For MgZn2O3 (I-4m2), at which biaxial strain in the (001) plane does the in-plane stress come to 0.965 GPa within 0.200 GPa? This is settled by PBEsol calculations in VASP 6.6.1. Worth bearing in mind that runs are limited to -2.4, -1.2, +1.2 and +2.4 %.

The first run, at −2.4 %, gives −2.621 GPa. Current result too low. Physically, more stretching needs more tensile stress. That points towards −1.2 %, which returns −1.220 GPa. The last two runs, joined by a straight line, point to roughly +0.7 %. Running at +1.2 %, the nearest available, gives 1.064 GPa. That is near enough to 0.965 GPa. Search finished after three runs.